The goal is the thickness of a film with (110) faces at which ZnSe (zinc blende) has a minimum direct gap of 1.928 eV, to within 0.010 eV. Runs use TPSS in VASP 6.6.1. The crystal structures were relaxed beforehand with r2SCAN. Runs are restricted to 6, 8, 10 and 12 Å, and no other settings can be requested.

We start at 6 Å and obtain 2.179 eV. 8 Å is tried next and gives 2.124 eV. It was the only direction left, because the first run used an extreme setting and its value was too high. The last step went the right way but not far enough, so the next run is at 10 Å. It gives 2.013 eV. The change was in the right direction but too small. A run at 12 Å yields 1.932 eV. This meets the target of 1.928 eV within tolerance, and the search ends after four runs in total.